This entry determines, by calculations with LAK in VASP, the pressure that brings the lattice parameter c of SiGeO4 (P-6m2) to 8.85 Å within 0.01 Å. Results can be obtained at 0, 2, 4 and 8 GPa and at no other setting.

The search begins at 0 GPa, which gives 8.89 Å. The last value was too high, and pressure usually shortens the lattice parameters. Accordingly, 4 GPa is tried next and yields 8.81 Å. The straight line through the two most recent results meets the target at about 2.0 GPa. The nearest possible setting is 2 GPa, and it gives 8.85 Å. This falls within the tolerance of the target, so the search ends.